Calculations with revPBE+D3(BJ) in CP2K, one candidate at a time, are used to find which of 8 crystals of three elements has a minimum direct gap of 4.57 eV, allowing 0.10 eV. These calculations started from structures already relaxed with r2SCAN. What is known beforehand is the mean atomic mass of each crystal, listed in the table below.

```
candidate	structure	mean atomic mass (u)
AlInS3	Cm	47.6
AlInO3	Cm	38.0
Mg4PBr5	P-62m	52.8
Na2CO3	C2/m	17.7
Si2GeC5	Cm	23.6
KAu3S2	C2/m	115.7
Si5GeN8	Cc	23.2
AlInSe3	Cm	75.7
```

Earlier results for crystals of three elements offer a useful guide: among them, a higher mean atomic mass mostly goes with a smaller minimum direct gap. That pattern shapes the choice of which candidate to try.

1. The search starts with KAu3S2, which gives 1.35 eV.
2. The value lies below the target. A lower mean atomic mass is needed, and AlInO3, with 38.0 u, gives 2.27 eV.
3. The result falls short, which calls for a crystal with a lower mean atomic mass. The choice falls on Na2CO3, at 17.7 u, and the calculation gives 4.53 eV.

Na2CO3 delivers 4.53 eV, within range of 4.57 eV, which brings the search to an end.